We require the biaxial strain in the (001) plane that brings the density of Al3In3Co2Ag2 (Pm) to 7.210 g/cm³ (tolerance 0.008 g/cm³). Runs were made with SIESTA at the vdW-DF-C09 level. Calculations can only be run at the following settings: -4.5, -3, -1.5 and 0 %.

We began at 0 %, which gives 7.132 g/cm³.
With the current result too low, the search moves to -1.5 %, because stretching a crystal usually lowers its density. The new value is 7.208 g/cm³.
This is within tolerance of the target, so the search ends after two runs.